**Adjustment of biaxial strain in the (0001) plane to set the in-plane stress of AlAs (wurtzite)**

For AlAs (wurtzite), the biaxial strain in the (0001) plane is adjusted until the calculated in-plane stress lies within 0.40 GPa of 3.75 GPa. All runs use SevenNet-0 in SevenNet 0.13.0. Calculations are available only at the following settings: -3, -1.5, +1.5 and +3 %.

The first run, at +1.5 %, gives 1.98 GPa. The setting +3 % is chosen next, since the value so far is too low and more stretching needs more tensile stress. The calculation at +3 % gives 3.68 GPa. The result lies within the tolerance, so the search ends here.